# A target density for Ta6GeSn (Pm-3): search over the biaxial strain in the (001) plane

For Ta6GeSn (Pm-3), a density of 14.90 g/cm³ is wanted, within 0.02 g/cm³. The biaxial strain in the (001) plane that gives it is found from PBEsol calculations in VASP. Only the settings 0, +0.5, +1 and +1.5 % are available for runs.

A first run at 0 % gives 15.13 g/cm³.

The present value is too high. The side to search is set by a known relation: stretching a crystal usually lowers its density. Accordingly +1 % is used. It yields 14.96 g/cm³.

By a linear estimate, about +1.35 % is needed. This is rounded to +1.5 %. There, 14.87 g/cm³ is obtained.

No setting meets the tolerance. The target of 14.90 g/cm³ lies between the results of +1 % and +1.5 %, which are neighbours among the available settings. Neither result is close enough. The nearest is obtained with +1.5 %, at 14.87 g/cm³. A straight line between the two results reaches the target at about +1.33 %.

For reference, the runs are tabulated below in the sequence in which they were performed.

| strain (%) | density (g/cm³) |
|---|---|
| 0 | 15.13 |
| 1 | 14.96 |
| 1.5 | 14.87 |